The task is to find the pressure at which the density of Ti2InC (P6_3/mmc) reaches 6.407 g/cm³, within 0.020 g/cm³. We answer this with PBEsol calculations in the unnamed code. Runs are limited to 0, 2.5, 5, 7.5 and 10 GPa, and no other setting can be chosen.

The search begins with a run at 0 GPa, which gives 6.300 g/cm³. So far the result is too low, and pressure raises the density. The search therefore moves to 2.5 GPa, on the side that corrects this, and obtains 6.409 g/cm³. Since this is close enough to 6.407 g/cm³, within the tolerance, no further runs are needed. The search took two runs in total.